Adjusting biaxial strain in the (10-10) plane to reach a target volume per atom in AlGaInP3 (P3m1)

Calculations at the PET-OMat-S level in UPET are used here to find at which biaxial strain in the (10-10) plane the volume per atom of AlGaInP3 (P3m1) equals 23.228 Å³, within 0.050 Å³. For now, the runs are limited to the settings -1, 0, +1 and +2 %.

Starting at 0 %, the calculation gives 22.632 Å³.
So far the result is too low. It is known that stretching a crystal usually gives it more volume. Following this, the search moves to +2 % and obtains 23.256 Å³.
Here the result falls within the tolerance around the target 23.228 Å³, and the search ends.
For exactly 23.228 Å³, the interpolated setting is about +1.91 %.